Search over strain along [010] under uniaxial stress for Zr2NbRu3Si3 (Amm2). Goal: volume per atom 15.14 Å³ ± 0.01 Å³. Each run uses PBEsol in Quantum ESPRESSO. Runs are available only at -3, -2, -1 and 0 %.

At 0 % the result is 15.19 Å³.
Current result: too high. Because stretching a crystal usually gives it more volume, the search moves to −1 %. Result: 15.14 Å³.
This is within tolerance. The search ends.